A sequence of runs with PBE in the unnamed plane-wave code is carried out to identify the strain along [001] under uniaxial stress at which the mean nearest-neighbour distance of AlGaBi2 (P-4m2) equals 2.7889 Å within 0.0006 Å. The settings considered here are restricted to -2, -1, 0, +1 and +2 %.

The search is begun at 0 %, where 2.7901 Å is found. It is known that stretching a crystal usually moves its atoms apart. With the current value too high, the calculation was therefore repeated at −2 %, which yielded 2.7840 Å.

Since the target is bracketed by the runs at −2 % and 0 %, an intermediate setting, −1 %, is chosen. It yields 2.7870 Å. Between the neighbouring settings −1 % and 0 %, the computed values pass the target of 2.7889 Å, but neither is within the tolerance. The smallest deviation is found for 0 %, at 2.7901 Å. Interpolating linearly between the two gives an estimate of about −0.4 % for the target.